The question here is which share of S replaced by Se brings the band gap of KNaH2S2 (Pm) to 5.127 eV, within 0.050 eV. We answer it with mBJ calculations in VASP 6.6.1. These calculations start from structures that had already been relaxed with another method, r2SCAN. The possible settings are 0, 25, 50, 75 and 100 %. Runs at other values are not an option.

A first calculation at 0 % yields 5.406 eV. The opening run sat at one end of the range of settings, and its value was too high. With only one direction left to explore, we move to 50 %, which produces 4.647 eV. On a straight line through the last two points, the target sits at about 18 %. The closest setting available is 25 %, with a result of 5.131 eV. This meets the target of 5.127 eV within the tolerance, so no further runs are needed. In all, the search took three runs.